### Which of the films that contain nitrogen comes closest to a target ionisation energy

To find a crystal among 9 films that contain nitrogen with an ionisation energy of 5.28 eV (within 0.04 eV), I calculated candidates one at a time using revPBE in GPAW. All calculations start from structures already relaxed with PBE. Earlier calculations give the band gap of every candidate, listed below.

| candidate | crystal structure | film | band gap (eV) |
|---|---|---|---|
| Si3N4(0001) | P6_3/m | 4.4 Å | 1.240 |
| Ga4AsP2N(100) | – | 8 Å, N at the surface | 1.409 |
| MgSiN2(100) | Pna2_1 | 13.3 Å | 2.260 |
| AlGaAsN(11-20) | R3m | 5.3 Å | 0.568 |
| BN(11-20) | wurtzite | 5.1 Å | 3.977 |
| AlGa2N3(010) | Imm2 | 9.5 Å | 2.037 |
| GaInAsN(11-20) | P3m1 | 5.6 Å | 0.293 |
| ZnGeN2(100) | Pna2_1 | 8.3 Å | 1.123 |
| AlGa2P2N(100) | Imm2 | 3.6 Å | 1.187 |

The choice is guided by a trend seen in earlier results for films that contain nitrogen: a larger band gap mostly goes with a higher ionisation energy. First up is AlGaAsN(11-20), which gives 4.64 eV. To bring the value up, AlGa2N3(010) is next, as its band gap is larger (2.037 eV). The result is 5.72 eV. Drawing a straight line through the last two points, the target sits near a band gap of 1.439 eV. The closest remaining candidate is Ga4AsP2N(100) at 1.409 eV, which gives 5.30 eV. With that, the search is over, since this crystal meets the target within tolerance.